## The strain along [010] under uniaxial stress at which B8PN7 (Pm) reaches the wanted band gap

In this part we want to find the strain along [010] under uniaxial stress at which the band gap of B8PN7 (Pm) reaches 0.62 eV, within 0.02 eV. To answer this we ran calculations with PBE in SIESTA. For the crystal structures we relied on a previous relaxation done with PBEsol. Only the settings -0.8, 0, +0.8 and +1.6 % were possible for the runs.

The run at 0 % comes out at 0.52 eV.

This is too low, and one run cannot tell us which way to go, so we tried +1.6 % next. It gives 0.73 eV.

A linear estimate based on the last two runs gives about +0.76 %. We ran +0.8 %, as close to that as possible, and obtained 0.63 eV.

With 0.63 eV at +0.8 %, the target is met. Altogether this took three runs.